For MgSiAs2O8 (Amm2), we look for the strain along [010] under uniaxial stress that gives a uniaxial stress of -5.850 GPa, accepting a deviation of 0.600 GPa. The runs are done with UPET 0.3.1 at the PET-MAD-S 1.6 level. For this question, only the settings -2, -1, +1 and +2 % are open to us in the runs.

We start at +2 % and obtain 5.230 GPa.

Known from physics: more stretching needs more tensile stress. With the current value too high, the search moves to +1 % and obtains 2.695 GPa.

A straight line through the last two runs reaches the target at about -2.4 %. The nearest available setting is -2 %, which gives -6.174 GPa.

With this, the target of -5.850 GPa is met within the tolerance, and the search stops.

For reference, all runs are collected in the following table in the order they were carried out.

```
strain (%)  uniaxial stress (GPa)
2                           5.230
1                           2.695
-2                         -6.174
```